**Picking a crystal by its minimum direct gap from crystals of space group R3m that contain oxygen**

One of 11 crystals of space group R3m that contain oxygen is wanted whose minimum direct gap is 2.436 eV within 0.060 eV. The minimum direct gap comes from PBE runs in FLEUR, one crystal per run. All crystal structures had been relaxed with PBEsol before these calculations. The candidates and their known mean atomic mass:

| candidate | mean atomic mass (u) |
|---|---|
| LiSbTeO | 68.1 |
| GaInCdO4 | 51.6 |
| ZrHfSn2O6 | 60.3 |
| KIO3 | 42.8 |
| ScAlMgO4 | 22.9 |
| ZrSnO3 | 51.6 |
| AlGaO3 | 28.9 |
| PbTiO3 | 60.6 |
| Mg4Zn3O7 | 29.0 |
| LiSbSO | 44.2 |
| CaTiO3 | 27.2 |

In earlier results for crystals of space group R3m that contain oxygen, mean atomic masses and minimum direct gaps mostly move in opposite directions: a higher mean atomic mass, a smaller minimum direct gap. The selection follows this trend.

1. The first candidate is LiSbSO, with a minimum direct gap of 2.036 eV.
2. The value falls short of the target, so the next candidate has a lower mean atomic mass. KIO3, at 42.8 u, gives 1.767 eV.
3. Against the rule of thumb, the value for KIO3 is further from the target. The mean atomic mass is clearly not the whole story. Since that is too low, Mg4Zn3O7, with a lower mean atomic mass of 29.0 u, is next. Result: 2.410 eV.

It meets the target 2.436 eV, and the search ends with this crystal.